The task is to find the biaxial strain in the (0001) plane for which the mean nearest-neighbour distance of Al2GaAsP2 (P3m1) equals 2.391 Å, allowing 0.001 Å. Runs are done with PBEsol in VASP. We are restricted to 0, +1, +2 and +3 %. Any other setting cannot be run.

The first calculation, at 0 %, comes out at 2.380 Å. As the value is too low and stretching a crystal usually moves its atoms apart, the search moves to +1 %. This gives 2.385 Å. The last two runs, joined by a straight line, meet the target at roughly +2.2 %. Using +2 %, the nearest available, gives 2.391 Å. That meets the target of 2.391 Å within tolerance. No further runs needed.